We sought the crystal among 16 crystals of three elements whose minimum direct gap is 3.9 eV, within 0.1 eV. The minimum direct gap was calculated for one candidate at a time with revPBE in GPAW. Structural relaxation was carried out earlier with a separate method, PBEsol.

The following table lists the mean atomic mass, which is known for every candidate.

| candidate | structure | mean atomic mass (u) |
|---|---|---|
| NaZnP | P4/nmm | 39.78 |
| Sc3BiO6 | R3 | 43.98 |
| SnSO | P2_13 | 55.59 |
| Ga2InN3 | P-3m1 | 49.38 |
| HfSnO4 | P4/mmm | 60.20 |
| ScInN2 | P-4m2 | 46.95 |
| MgZn2S3 | I-4m2 | 41.87 |
| TaNbN2 | Imm2 | 75.47 |
| Si5GeN8 | I-4 | 23.22 |
| Cd2TeSe | R3m | 107.85 |
| Li2PdO2 | Immm | 30.46 |
| SnSiO4 | P2_1/c | 35.13 |
| TaAlO4 | P2/c | 45.32 |
| Zn2CdS3 | I-4m2 | 56.56 |
| Si4GeSn | Imm2 | 50.61 |
| ScTlSe2 | R-3m | 101.82 |

Among crystals of three elements, a higher mean atomic mass mostly goes with a smaller minimum direct gap, according to earlier results. We use this to guide the search.

SnSiO4 was calculated first and gave a minimum direct gap of 2.2 eV.

The last result fell short of the target. We therefore moved to a lower mean atomic mass and calculated Si5GeN8 (23.22 u), obtaining 3.9 eV.

It is therefore the crystal that was looked for. The search required two runs.